Which of 11 crystals of four elements has a minimum direct gap of 0.560 eV, within 0.060 eV? The minimum direct gap is calculated with LDA in GPAW 26.7.0, one candidate at a time. The table lists the formation energy for each candidate, taken from earlier calculations.

```
candidate   structure  formation energy (eV/atom)
Mg2ZrSnO6       Fm-3m                       -2.36
Zr2TiSiO8        Pmm2                       -3.29
Cs2Zn3SeN2     P6/mmm                       -0.27
BaSrFeH6        F-43m                       -0.65
BaSrTi2O6      P4/mmm                       -3.50
Al3SbAsP         Imm2                       -0.37
YSc3InN5           Cm                       -1.76
Sr2NbAlO6       Fm-3m                       -3.43
LuMgAlO4         I4mm                       -2.74
AlGaIn2N4       P-42m                       -0.64
ZrSnPb2O6       Fm-3m                       -2.25
```

Earlier results for crystals of four elements show that those with a higher formation energy mostly have a smaller minimum direct gap, and this guides the choice. Calculated first, Mg2ZrSnO6 gives a minimum direct gap of 0.991 eV. The result is too high. Next is YSc3InN5, whose formation energy is higher at -1.76 eV/atom, and it gives 1.241 eV. YSc3InN5 goes the wrong way, which shows that formation energy is not all that matters. The search continues from here. Since the value is too high, BaSrFeH6 follows, with its higher formation energy of -0.65 eV/atom. The result is 1.154 eV. That is too high, so a crystal with a higher formation energy comes next: Cs2Zn3SeN2, with -0.27 eV/atom. It gives 0.597 eV. Its result matches the target of 0.560 eV within the tolerance, and the search stops after four runs.